There are 11 crystals that contain cadmium to choose from. The aim is a Young's modulus of 108.2 GPa, within 3.0 GPa. Candidates are calculated one after the other with MACE-MPA-0 in MACE.

Each candidate's mean nearest-neighbour distance is available from earlier calculations. These values appear in the table that follows.

| candidate | mean nearest-neighbour distance (Å) |
|---|---|
| ZnAlGa3CdO8 (R3m) | 1.98 |
| Li6CdO4 (P4_2/nmc) | 1.98 |
| Zn2CdCuO4 (P3m1) | 2.02 |
| In4CdAs4Te (R3m) | 2.70 |
| CdCu2GeTe4 (P1) | 2.63 |
| Lu2CdS4 (spinel) | 2.61 |
| MgMnCdO3 (P3m1) | 2.07 |
| Mg2ZnCd3Te2Se4 (Cm) | 2.63 |
| Cd2Ge2Sb3P (C2) | 2.54 |
| CdPb3Se4 (C2/m) | 2.98 |
| MgCd2N2 (I4/mmm) | 2.15 |

Earlier results for crystals that contain cadmium show a pattern. Those with a larger mean nearest-neighbour distance mostly have a lower Young's modulus. This guides the choice of candidates. A first calculation, for MgCd2N2, gives a Young's modulus of 62.9 GPa. The value is too low. A smaller mean nearest-neighbour distance is called for, so Li6CdO4 comes next (1.98 Å). The result is 107.5 GPa. With this result the target is met. The search ends here.